**A search over the biaxial strain in the (10-10) plane for a chosen volume per atom of GaInSb2 (P3m1)**

At which biaxial strain in the (10-10) plane does the volume per atom of GaInSb2 (P3m1) reach 32.7 Å³, within 0.1 Å³? We answer this with a series of MACE-MPA-0 calculations in MACE. Runs were possible at -3.6, -2.4, -1.2 and 0 % and at no other settings, which limits the question to these points.

A first calculation at 0 % gives 32.9 Å³. The value so far was too high. Because stretching a crystal usually gives it more volume, the next run used −2.4 %, which gave 32.0 Å³. The results at −2.4 % and 0 % enclose the target, so −1.2 %, between them, is tried next. It yields 32.4 Å³. Neither −1.2 % nor 0 % meets the target within the tolerance, even though these neighbouring settings give results on either side of 32.7 Å³. The smaller deviation belongs to 0 %, which gives 32.9 Å³, while a straight line between the two results reaches the target near −0.5 %.